The question for AlSb (zinc blende) is at which share of Sb replaced by P its entropy at 298 K reaches 21.8 J/(K·mol of atoms), within 0.6 J/(K·mol of atoms). We are answering it with PET-OMAD-S calculations in UPET. For now, the set of settings we can run is limited to 0, 25, 50, 75 and 100 %.

We started at 25 % and got 30.5 J/(K·mol of atoms).
That is too high, and one run doesn't tell us which way to go, so we tried 75 % next. It gives 24.7 J/(K·mol of atoms).
From the last two points, a straight line hits the target at roughly 100 %. The closest setting on offer is 100 %, with a result of 21.5 J/(K·mol of atoms).
This meets the target: 100 % gives 21.5 J/(K·mol of atoms), after three runs.